This memo covers a search through 11 crystals of space group C2/m for a formation energy of −1.3278 eV/atom, with a tolerance of 0.1000 eV/atom. I run PBE+D3 calculations in CP2K 2026.2 on one candidate at a time.

Known values of the mean atomic mass for all candidates:

```json
[
  {"candidate": "NaTlSb2Se4", "mean atomic mass (u)": 98.35},
  {"candidate": "La2LuAlO6", "mean atomic mass (u)": 57.58},
  {"candidate": "NaInCl4", "mean atomic mass (u)": 46.60},
  {"candidate": "CdSnO3", "mean atomic mass (u)": 55.82},
  {"candidate": "Lu2AlGaO6", "mean atomic mass (u)": 54.26},
  {"candidate": "Ge5Pb", "mean atomic mass (u)": 95.06},
  {"candidate": "Bi4TeSe5", "mean atomic mass (u)": 135.84},
  {"candidate": "Bi4PIO4", "mean atomic mass (u)": 105.78},
  {"candidate": "NaTlSb2S4", "mean atomic mass (u)": 74.89},
  {"candidate": "NaTlSb2Te4", "mean atomic mass (u)": 122.66},
  {"candidate": "La5AsN4", "mean atomic mass (u)": 82.55}
]
```

My choice follows a trend from earlier results for crystals of space group C2/m: a higher mean atomic mass mostly means a higher formation energy. Starting with NaInCl4, I obtain a formation energy of −1.5016 eV/atom. That is too low, so the next candidate should have a higher mean atomic mass. I chose Lu2AlGaO6, whose mean atomic mass is 54.26 u. It gives −2.9269 eV/atom. This is against the rule of thumb: Lu2AlGaO6 lies further from the target than before. Other factors besides mean atomic mass play a part, so I keep searching. Since the result is below the target, I picked a crystal with a higher mean atomic mass: NaTlSb2Se4, at 98.35 u. It gives −0.5462 eV/atom. From the last two runs, a straight line reaches the target at a mean atomic mass of about 83.87 u. I took La5AsN4 (82.55 u), the nearest one left, and got −1.3174 eV/atom. The result meets the target value −1.3278 eV/atom, so this is the crystal I was looking for.